Using LDA in CP2K, I searched for the pressure at which H3C5 (P2_1/c) has a minimum direct gap of 2.13 eV, with a tolerance of 0.02 eV. Prior to the calculations reported here, each structure was relaxed with HSE06+D3. The calculations were limited to the settings 0, 2, 4 and 6 GPa. Any answer therefore refers to one of these values rather than to a point in between.

Starting at 0 GPa gives a value of 2.55 eV.

The first run used the setting at one end of the available range, and the value it gave was too high. This meant that only the settings on one side of it were left to try, so the next run used 4 GPa, which gave 2.25 eV.

A linear estimate based on the last two runs gives about 5.6 GPa. The nearest available setting is 6 GPa, and there the result is 2.13 eV.

Since this is within the tolerance, the search stopped at this point, having taken three runs.